At which strain along [001] under uniaxial stress does the density of Ca3SbN (Pm-3m) reach 3.737 g/cm³, within 0.005 g/cm³? Calculations with PBE+D3 in SIESTA should answer this. The available settings are 0, +1.2, +2.4 and +3.6 %, and no others.

The first run, at 0 %, gives 3.799 g/cm³.

The value so far is too high. Since stretching a crystal usually lowers its density, the next setting to try is +2.4 %. It gives 3.735 g/cm³.

That matches 3.737 g/cm³ within the tolerance, so no more runs are needed.

By interpolation between the runs, the exact target of 3.737 g/cm³ would lie at about +2.32 %.